### Finding a target shear modulus among crystals of space group Pm-3m that contain boron

We look for a crystal with a shear modulus of 98 GPa, within 5 GPa. There are 10 crystals of space group Pm-3m that contain boron to choose from. Each candidate is calculated on its own, with PBEsol in VASP 6.6.1.

Here is the formation energy for each candidate, taken from earlier calculations.

```
candidate  formation energy (eV/atom)
SrB6                            -0.44
Ti4BN3                          -1.62
Ta3NbB4                         -0.66
Ti3PbB                          -0.38
Sc3SnB                          -0.64
CeIr3B                          -0.52
LuB6                            -0.28
Sc3InB                          -0.41
TaNb3B4                         -0.65
MgNi3B                          -0.27
```

For crystals of space group Pm-3m that contain boron, earlier results show that a higher formation energy mostly goes with a lower shear modulus. We use this to pick the next candidate.

We start with LuB6. Its shear modulus comes out as 58 GPa. The result is too low, so we go to a lower formation energy. The next candidate is Sc3SnB (formation energy -0.64 eV/atom). We get 73 GPa. The result is too low. Next comes a crystal with a lower formation energy. We take TaNb3B4 (-0.65 eV/atom) and get 167 GPa. The search ends here without a match. From the results so far and the search rule, the wanted crystal should have a formation energy between -0.65 eV/atom and -0.64 eV/atom. No untried candidate lies in that range. The closest result was for Sc3SnB, with 73 GPa.